Zr2HfTaSi4 (Pmmm): adjusting pressure to obtain a required mean nearest-neighbour distance

For Zr2HfTaSi4 (Pmmm), the question is which pressure yields a mean nearest-neighbour distance of 2.649 Å, within 0.001 Å. The answer is sought through PET-MAD-S 1.6 calculations performed with UPET 0.3.1. Results can be obtained at 0, 1.5, 3 and 4.5 GPa. Intermediate or additional settings are not available.

The first run, at 0 GPa, gives 2.661 Å.

At this stage the result is too high. It is known that pressure usually brings the atoms closer together. The search therefore moves to 3 GPa, where the value is 2.649 Å.

This lies within the tolerance, and the search ends here.